At which biaxial strain in its plane does the effective electron mass of MgSnO2 (single layer) reach 0.646 mₑ, within 0.006 mₑ? This was determined by r2SCAN calculations in GPAW 26.7.0. Only the following settings can be computed: -2, -1, 0, +1 and +2 %.

A first calculation at +1 % gives a value of 0.744 mₑ. As the value exceeds the target and the direction is not yet known, the next run is placed at +2 %. It gives 0.771 mₑ. A linear estimate from the last two results places the target near -2.6 %, so the next run is made at -2 %, yielding 0.645 mₑ. This agrees with the target of 0.646 mₑ within the tolerance, and the search ends after three runs.